Which of 9 crystals that contain arsenic has a band gap of 1.8 eV, within 0.1 eV? The band gap is calculated with PBEsol in CP2K, one candidate at a time. Previous calculations provide the mean nearest-neighbour distance for all candidates:

| candidate | mean nearest-neighbour distance (Å) |
|---|---|
| CsAsH2O4 (P2_1/m) | 1.501 |
| BaFe2As2 (I4/mmm) | 2.526 |
| SiSbAsO7 (P6_3) | 1.770 |
| Ru2AsTe (Pmm2) | 2.533 |
| NbSiAs (P4/nmm) | 2.610 |
| ScGaAsP (R3m) | 2.447 |
| In2AsN (R3m) | 2.335 |
| Zn2Si2SbAs3 (C2) | 2.434 |
| Al4Sb3As (P-43m) | 2.586 |

In crystals that contain arsenic, as earlier results show, the band gap mostly falls as the mean nearest-neighbour distance rises: a larger mean nearest-neighbour distance goes with a smaller band gap. This guides the search.

1. The search starts with BaFe2As2, which gives 0.0 eV.
2. The value lies below the target, so the next candidate needs a smaller mean nearest-neighbour distance. SiSbAsO7, with 1.770 Å, gives 1.9 eV.

That matches the target of 1.8 eV, so this is the crystal sought. The search stops here.